Which of 8 crystals of space group P-4m2 that contain phosphorus has an estimated Vickers hardness of 3.7 GPa, within 0.1 GPa? Candidates are calculated one after another with SevenNet-l3i5, run in SevenNet 0.13.0.

The candidates and their bulk modulus, taken from earlier calculations:

| candidate | bulk modulus (GPa) |
|---|---|
| In2AsP | 51.11 |
| Ga2SbP | 57.56 |
| GaAlP2 | 79.94 |
| In2SbP | 44.35 |
| Al3GaSb2P2 | 59.07 |
| Al2SbP | 61.89 |
| In4Sb3P | 41.45 |
| Al4AsP3 | 82.85 |

Previous results for crystals of space group P-4m2 that contain phosphorus indicate that a higher bulk modulus mostly comes with a higher estimated Vickers hardness. Candidates were chosen with this in mind.

Al2SbP is calculated first. Its estimated Vickers hardness comes out as 4.5 GPa. Too high. Next comes In2AsP, whose bulk modulus is lower (51.11 GPa). Result: 4.0 GPa. Linear estimate: a bulk modulus of about 44.64 GPa. Nearest remaining candidate: In2SbP, at 44.35 GPa. Result: 3.1 GPa. Between 44.35 GPa and 51.11 GPa is where the bulk modulus of the wanted crystal is expected to lie, according to the results obtained and the rule followed. No untried candidate is found there, so the search is ended without a match. Of the crystals computed, In2AsP came closest, at 4.0 GPa. In total, three runs were made.